The question addressed here is which biaxial strain in the (111) plane brings the band gap of LiCl (rock salt) to 7.09 eV, to within 0.02 eV, and it is answered by a series of r2SCAN calculations with Quantum ESPRESSO. The crystal structures were taken from an earlier relaxation with PBEsol. Within the present set of calculations, the setting can take only the values 0, +1, +2 and +3 %, and values in between are not accessible.

The search opens with a run at 0 %, which gives 7.39 eV. With the first run placed at the outermost setting and its result above the target, every remaining candidate lies on one side. The next step is +1 %, and it gives 7.23 eV. Drawing a straight line through the two most recent results, we estimate that the target is reached near +1.9 %. We therefore run at +2 %, the closest available setting, and obtain 7.08 eV. The result therefore agrees with the target of 7.09 eV within the tolerance, and no further runs are needed.

The runs described above are listed in the table below in the order in which they were carried out.

```
strain (%)	band gap (eV)
0	7.39
1	7.23
2	7.08
```